The question here is at which biaxial strain in the (110) plane the maximum zone-centre phonon frequency without LO shift of VO2 (rutile) reaches 683.80 cm⁻¹, within 2.00 cm⁻¹. We answer it with PBEsol calculations in the unnamed plane-wave code. The available settings are limited to -0.75, 0, +0.75 and +1.5 %.

Starting at 0 %, the result is 696.24 cm⁻¹. Since the value is too high and one run shows no direction, we add a run at -0.75 %. It comes out at 712.60 cm⁻¹.

A linear estimate from the last two runs points to about +0.57 %. The nearest setting we can use is +0.75 %, and it gives 683.35 cm⁻¹. The result falls within the tolerance, so the search is finished after three runs.